Which of these 10 crystals that contain bismuth has a volume per atom of 11.81 Å³, within 0.60 Å³? We calculate the volume per atom for one candidate at a time, using PBE+U in VASP 6.6.1. We already have the mean atomic mass for all candidates, as listed here:

| candidate | mean atomic mass (u) |
|---|---|
| Mn5Co2BiO12 (C2/m) | 40 |
| Zn2FeBiO6 (Cmc2_1) | 49 |
| Ti3FeBi5O15 (Cm) | 62 |
| GaNi2BiO5 (Cmcm) | 53 |
| EuPt2Bi2 (P4/nmm) | 192 |
| Gd4Pd3Bi8 (P-4m2) | 175 |
| Sr3CoBiO6 (R-3c) | 57 |
| Cd2CoBiO6 (Cmc2_1) | 59 |
| TlCo2BiO6 (P4mm) | 63 |
| CoBiO4 (Imma) | 55 |

For crystals that contain bismuth, a higher mean atomic mass mostly goes with a larger volume per atom, as earlier results show. That helps us decide which candidate to try.

We start with EuPt2Bi2. Its volume per atom comes out as 26.32 Å³. We are above the target, which points to a lower mean atomic mass. The next candidate is Sr3CoBiO6, with a mean atomic mass of 57 u, and it gives 14.52 Å³. Since the result is too high, the next candidate should have a lower mean atomic mass. We take Mn5Co2BiO12 (40 u) and get 10.52 Å³. A linear estimate based on the last two results points to a mean atomic mass of about 45 u. We pick Zn2FeBiO6, whose mean atomic mass of 49 u is nearest among the remaining crystals, and get 11.94 Å³. This crystal matches the target of 11.81 Å³, so we are done after four runs.